Using PBEsol in the unnamed plane-wave code, we calculate the mean nearest-neighbour distance of 12 crystals that contain ruthenium one by one until one reaches 2.52 Å within 0.03 Å.

Known mean atomic masses of the candidates:

<table>
<tr><th>candidate</th><th>structure</th><th>mean atomic mass (u)</th></tr>
<tr><td>AlCuIrRu</td><td>P3m1</td><td>96.0</td></tr>
<tr><td>Sc4AlRu3</td><td>Im-3m</td><td>63.8</td></tr>
<tr><td>ZrNb2RuN4</td><td>P-6m2</td><td>54.3</td></tr>
<tr><td>NiRuSi2</td><td>Pmn2_1</td><td>54.0</td></tr>
<tr><td>RuGe</td><td>Pnma</td><td>86.8</td></tr>
<tr><td>Ta4Al3Ru</td><td>Im-3m</td><td>113.2</td></tr>
<tr><td>RuSn</td><td>P6/mmm</td><td>109.9</td></tr>
<tr><td>Ni3RuSi2Ge2</td><td>Pm</td><td>59.8</td></tr>
<tr><td>Ru9Mo</td><td>P-6m2</td><td>100.6</td></tr>
<tr><td>Ru8SiGe7</td><td>R3</td><td>84.1</td></tr>
<tr><td>Ru2Mo3N5</td><td>P-6m2</td><td>56.0</td></tr>
<tr><td>SrCaRuO4</td><td>I4mm</td><td>41.8</td></tr>
</table>

The choice is guided by earlier results for crystals that contain ruthenium: there, a higher mean atomic mass mostly means a larger mean nearest-neighbour distance. SrCaRuO4 comes first and gives 2.06 Å. Too low. We move to a higher mean atomic mass and take RuGe (86.8 u), which gives 2.48 Å. A straight line through the last two results puts the target at a mean atomic mass of about 91.1 u. Of the remaining candidates, AlCuIrRu comes nearest (96.0 u) and gives 2.57 Å. The search has ended without a match. The results so far and the search rule put the wanted mean atomic mass between 86.8 u and 96.0 u, but no untried candidate falls in that range. The closest result came from RuGe, with 2.48 Å.